### Crystals of two elements: locating a crystal with a prescribed minimum direct gap

From 8 crystals of two elements, a crystal with a minimum direct gap of 4.1 eV, within 0.1 eV, was sought. Each candidate was calculated individually with r2SCAN+D3(BJ) in the unnamed plane-wave code. The geometries used here were taken from earlier relaxations with PBEsol.

The search was guided by the known mean atomic mass of each candidate, given in the table below.

| candidate | mean atomic mass (u) |
|---|---|
| Ge3N4 (Fd-3m) | 39.1 |
| Sn3N4 (Fd-3m) | 58.9 |
| Zr3N4 (Fd-3m) | 47.1 |
| Si3N4 (Fd-3m) | 20.0 |
| Hf3N4 (Fd-3m) | 84.5 |
| Ge3N4 (I-43d) | 39.1 |
| ZnTe (zinc blende) | 96.5 |
| Ge3N4 (P6_3/m) | 39.1 |

Earlier results for crystals of two elements had shown a tendency for those with a higher mean atomic mass to have a smaller minimum direct gap, and the search made use of this.

1. For Sn3N4, the first crystal calculated, the result was 0.9 eV.
2. The value was below the target. A crystal with a lower mean atomic mass, Si3N4 at 20.0 u, was calculated next and yielded 4.0 eV.

This crystal was therefore the one sought, and the search ended.